# Dependence of the in-plane stress of AlIn2N3 (P3m1) on biaxial strain in the (10-10) plane

We sought the biaxial strain in the (10-10) plane at which the in-plane stress of AlIn2N3 (P3m1) reaches −5.2 GPa within 0.5 GPa, using PBEsol calculations in VASP 6.6.1. Calculations are available only at the following settings: -2, -1, +1 and +2 %.

The search started at +1 % with a result of 2.6 GPa. Because more stretching needs more tensile stress, a value that is too high indicates on which side the target lies. The next run was therefore made at −2 % and yielded −5.4 GPa. The result is within the tolerance, so no further runs were required. The exact target of −5.2 GPa corresponds, by interpolation between the runs, to about −1.92 %.